Locating a target formation energy among crystals that contain zirconium

Here the task is to find, among 11 crystals that contain zirconium, a crystal with a formation energy of -1.212 eV/atom, within 0.060 eV/atom. The formation energy is calculated in UPET with PET-OMat-S, candidate by candidate.

The table below lists the mean nearest-neighbour distance of each candidate, taken from calculations made earlier.

\begin{tabular}{lrr}
\hline
candidate & structure & mean nearest-neighbour distance (Å) \\
\hline
Zr2HfN3 & Immm & 2.27 \\
ZrHf7Si8 & Cmmm & 2.71 \\
ZrPd7As2 & I4/mmm & 2.62 \\
ZrSi2 & I4/mmm & 2.68 \\
ZrNb4C2N3 & P-6m2 & 2.25 \\
ZrHfTi2Si8 & Amm2 & 2.54 \\
ZrTaN2 & P-3m1 & 2.25 \\
Zr2VCN2 & Immm & 2.22 \\
ZrHf & R-3m & 3.18 \\
Zr3NbN4 & P4/mmm & 2.24 \\
ZrCu & CsCl type & 2.83 \\
\hline
\end{tabular}

Earlier results for crystals that contain zirconium show that those with a larger mean nearest-neighbour distance mostly have a higher formation energy. This relation guides the choice among the candidates.

1. The search starts with ZrSi2, which gives -0.400 eV/atom.
2. Since the value is too high, ZrNb4C2N3 is chosen next for its smaller mean nearest-neighbour distance of 2.25 Å. It yields -0.748 eV/atom.
3. To bring the value down, a crystal with a smaller mean nearest-neighbour distance is needed. Zr2VCN2, with 2.22 Å, gives -1.230 eV/atom.

The value matches -1.212 eV/atom within the tolerance, so this is the crystal sought.